The task is to find a crystal with a surface energy of 0.661 J/m², within 0.090 J/m², among 14 films with (11-20) faces. Calculations run one by one with PET-OMat-S in UPET.

For each candidate, the mean nearest-neighbour distance is already known from earlier calculations. The values are:

<table>
<tr><th>candidate</th><th>crystal structure</th><th>film</th><th>mean nearest-neighbour distance (Å)</th></tr>
<tr><td>NiAg(11-20)</td><td>WC type</td><td>6.8 Å</td><td>2.50</td></tr>
<tr><td>KYS2(11-20)</td><td>R-3m</td><td>6.1 Å</td><td>2.78</td></tr>
<tr><td>Ti2Pt2SiGe(11-20)</td><td>R3m</td><td>10.4 Å</td><td>2.51</td></tr>
<tr><td>AlAg(11-20)</td><td>WC type</td><td>6.0 Å</td><td>2.68</td></tr>
<tr><td>BN(11-20)</td><td>wurtzite</td><td>3.8 Å</td><td>1.46</td></tr>
<tr><td>TiN(11-20)</td><td>WC type</td><td>10.1 Å</td><td>2.06</td></tr>
<tr><td>NbCrAlC(11-20)</td><td>P-6m2</td><td>6.0 Å</td><td>2.15</td></tr>
<tr><td>Al2Co(11-20)</td><td>P-3m1</td><td>5.5 Å</td><td>2.39</td></tr>
<tr><td>IrRuSi4(11-20)</td><td>R-3m</td><td>8.0 Å</td><td>2.41</td></tr>
<tr><td>ZnBe3Se2S2(11-20)</td><td>R3m</td><td>5.4 Å</td><td>2.14</td></tr>
<tr><td>SrGe2(11-20)</td><td>CdI2 type</td><td>6.2 Å</td><td>2.84</td></tr>
<tr><td>ZnSe(11-20)</td><td>wurtzite</td><td>6.0 Å</td><td>2.43</td></tr>
<tr><td>CrNiTe2(11-20)</td><td>P-3m1</td><td>4.0 Å</td><td>2.59</td></tr>
<tr><td>NaSbSeS(11-20)</td><td>R3m</td><td>8.1 Å</td><td>2.59</td></tr>
</table>

Guide for this search: among films with (11-20) faces, those with a larger mean nearest-neighbour distance mostly have a lower surface energy. This comes from earlier results.

The search starts with NiAg(11-20), which gives 1.114 J/m². That is too high. Next comes a crystal with a larger mean nearest-neighbour distance: AlAg(11-20), at 2.68 Å. It gives 0.778 J/m². Linear estimate: mean nearest-neighbour distance about 2.74 Å. Closest left: KYS2(11-20), at 2.78 Å. Value: 0.721 J/m². The target was 0.661 J/m². This crystal meets it. No further candidates are needed.